# Searching among crystals that contain mercury for a crystal with a chosen maximum zone-centre phonon frequency without LO shift

This workflow searches 11 crystals that contain mercury for one whose maximum zone-centre phonon frequency without LO shift equals 505.35 cm⁻¹ to within 10.00 cm⁻¹, calculating candidates one after another with SevenNet-l3i5 in SevenNet 0.13.0.

As a starting point, the workflow draws on earlier calculations of the bulk modulus, listed here for every candidate.

| candidate | bulk modulus (GPa) |
|---|---|
| HgPbO3 (R32) | 105.6 |
| Mg3HgF8 (C2/m) | 78.8 |
| MgHg2Te3 (I-4m2) | 34.0 |
| Cu2HgSiTe4 (Pmn2_1) | 44.3 |
| Zr4Ti4Ag3Hg (I4mm) | 102.7 |
| GaAgHg2S4 (Pmn2_1) | 53.0 |
| Hg3SeS2 (P3m1) | 46.5 |
| CdHg4Se5 (Imm2) | 43.5 |
| HgPbTe2 (P3m1) | 24.6 |
| Hg2SeS (P6_3mc) | 45.5 |
| MgHgS2 (R3m) | 47.5 |

Earlier results for crystals that contain mercury indicate that a higher bulk modulus mostly goes with a higher maximum zone-centre phonon frequency without LO shift, and the workflow uses this to choose among the candidates. The first calculation, for HgPbTe2, yields 119.62 cm⁻¹. This is too low, so the next candidate should have a higher bulk modulus. The choice is HgPbO3, whose bulk modulus is 105.6 GPa, and it gives 499.88 cm⁻¹. Since the result lies within the tolerance around the target of 505.35 cm⁻¹, this crystal is the one sought, and the search is complete.